There are 11 crystals that contain gallium to choose from, and the target is a band gap of 1.77 eV, within 0.08 eV. Each candidate gets its own HISS calculation in the unnamed plane-wave code.

Earlier calculations already give the volume per atom of each candidate, as the table shows.

```
candidate       structure  volume per atom (Å³)
LuGaO3               R-3c                  10.6
ZnGaCuSe3              Cm                  22.2
GaIn3N4             P-43m                  14.0
AlGa2Au3O6           C2/m                  11.6
Ga6SbAs4P            P3m1                  22.9
Al2GaCd3Bi3Te3         Cm                  33.0
GaP             rock salt                  16.5
AlGaBSb3             Imm2                  24.7
Y3GaO               Pm-3m                  20.5
MgGaInSe4             R3m                  25.5
Ga4C3                R-3m                  12.1
```

Guided by earlier results for crystals that contain gallium, the search relies on the finding that those with a larger volume per atom mostly show a smaller band gap.

First up is Y3GaO, with a result of 0.00 eV. To bring the value up, a crystal with a smaller volume per atom is chosen: GaIn3N4, at 14.0 Å³. It gives 1.78 eV. That matches the target of 1.77 eV, so this crystal is the one sought.